The goal is a crystal with an electron affinity of 3.0 eV, within 0.1 eV. The candidates are 12 films with (100) faces that contain oxygen. We compute them one after another with PBE in VASP. The geometries come from an earlier relaxation with PBEsol.

Known values of the band gap, from earlier calculations, are listed for each candidate in the table.

```
candidate       crystal structure                    film  band gap (eV)
Mg2Si2SO5(100)                  –  12 Å, S at the surface          2.545
ZrO2(100)                P4_2/nmc                   5.4 Å          2.578
HfGeO4(100)                  Cmmm                  13.0 Å          1.194
HfTiO4(100)                  C2/m                  10.1 Å          2.279
HfO2(100)                  Pca2_1                   7.8 Å          4.152
InHO2(100)                 Pmn2_1                   9.9 Å          1.754
GaInO3(100)                  C2/m                   6.4 Å          2.027
CdSO4(100)                 Pmn2_1                  16.3 Å          3.039
HgSO4(100)                 Pmn2_1                  13.1 Å          1.590
LaYV2O8(100)                I-4m2                  10.9 Å          2.771
MgSiO3(100)                  C2/m                  20.7 Å          3.295
Al2O3(100)                   C2/m                  11.5 Å          4.359
```

Among films with (100) faces that contain oxygen, those with a larger band gap mostly have a smaller electron affinity, according to earlier results. The search uses this trend. The first candidate is InHO2(100). Its electron affinity comes out as 4.7 eV. The result is too high. We therefore pick a crystal with a larger band gap: CdSO4(100), at 3.039 eV. It gives 4.6 eV. The value lies above the target, so we move to a larger band gap. Al2O3(100) has 4.359 eV and gives 2.6 eV. A linear estimate from the last two results suggests a band gap near 4.095 eV. The closest remaining candidate is HfO2(100), with 4.152 eV. Its result is 3.0 eV. The target, 3.0 eV, is thus met by this crystal. In total the search took four runs.